In this part we want to find the share of Zr replaced by Ti at which the static permittivity of Zr2N2O (I4/mmm) reaches 27.7, within 0.7. To answer this we ran calculations with r2SCAN in the unnamed plane-wave code. Our choice was restricted to the settings we could actually run, which were 0, 25, 50, 75 and 100 %.

At 50 %, the result is 23.7. The result is too low. With only one point the direction is unclear, so we checked 75 % as well: 25.6. The last step went the right way but not far enough, so we went on to 100 %. It gives 29.0. In the end no setting worked. The settings 75 % and 100 % are neighbours, and 27.7 falls between their results, yet both miss the tolerance. The nearest is 100 %, giving 29.0, and a linear interpolation puts the target at roughly 90 %.